Which of 10 crystals that contain gallium has a band gap of 0.355 eV, within 0.060 eV? Candidates are calculated one at a time, using PBEsol in Elk 10.4.9. All crystal structures come from an earlier relaxation with HSE06. Each candidate's mean atomic mass is listed below. No calculation is needed for it.

| candidate | structure | mean atomic mass (u) |
|---|---|---|
| GaN | zinc blende | 42 |
| AlGaAu2Se4 | I-4 | 101 |
| GaBAsP | R3m | 47 |
| AlGaCu2Se4 | I-4 | 67 |
| GaAs | zinc blende | 72 |
| Ga2SiS | I-42d | 50 |
| GaAs | wurtzite | 72 |
| GaN | wurtzite | 42 |
| GaAlN2 | P3m1 | 31 |
| Ga4Si2SeS | I-4 | 56 |

Earlier results cover crystals that contain gallium. In these, the band gap is mostly smaller where the mean atomic mass is higher. The search uses this as a guide. Candidate one is GaN (wurtzite). Result: 1.897 eV. The result exceeds the target. So the search moves to a higher mean atomic mass, picking GaAs (zinc blende) (72 u). The result is 0.333 eV. This crystal meets the target of 0.355 eV. The search stops.